Here we search 9 crystals of space group Pmm2 that contain chlorine for a formation energy of −1.1632 eV/atom, allowing 0.0500 eV/atom either way. Every calculation is a PBEsol run in VASP, made for one candidate before moving on.

From earlier calculations, the volume per atom of each candidate is already known, as listed below.

| candidate | volume per atom (Å³) |
|---|---|
| SrCdAsCl | 25.834 |
| Fe2Sb2P3Cl3 | 19.669 |
| Cs2Pb2Br3Cl3 | 38.058 |
| Cs2Pb2IBr2Cl3 | 39.295 |
| CsSnIBrCl | 40.142 |
| Ga2Sb2P3Cl3 | 22.600 |
| CsGeI2Cl | 37.638 |
| CuAuICl | 25.442 |
| Ca6As2IBr3Cl2 | 28.762 |

Previous results for crystals of space group Pmm2 that contain chlorine suggest that a larger volume per atom generally accompanies a lower formation energy. The choice of candidate is guided by this.

1. For the first candidate, Cs2Pb2Br3Cl3, we obtain a formation energy of −1.4704 eV/atom.
2. Since the value is too low, we choose CsGeI2Cl, with a smaller volume per atom of 37.638 Å³, and obtain −1.1391 eV/atom.

This is the crystal we were looking for, so the search ends here.